Setting the minimum direct gap of AlIn5AsP5 (P3m1) through the strain along [1-100] under uniaxial stress

For AlIn5AsP5 (P3m1), the aim is to find the strain along [1-100] under uniaxial stress at which the minimum direct gap becomes 0.79 eV, within 0.01 eV. This was done with r2SCAN, using the unnamed plane-wave code. Keep in mind that we can run it at 0, +0.8, +1.6 and +2.4 %, and at no other setting.

At 0 %, the first calculation gave 0.94 eV. Next comes +0.8 %, with a result of 0.89 eV. The reason for this choice is that the first run, at an end of the available settings, gave a value that was too high, which leaves only one side open.

A straight line through the last two runs reaches the target at about +2.40 %. The nearest setting available is +2.4 %, which gave 0.80 eV. That meets the target within the tolerance, so there was no need to go further. In all, the search used three runs.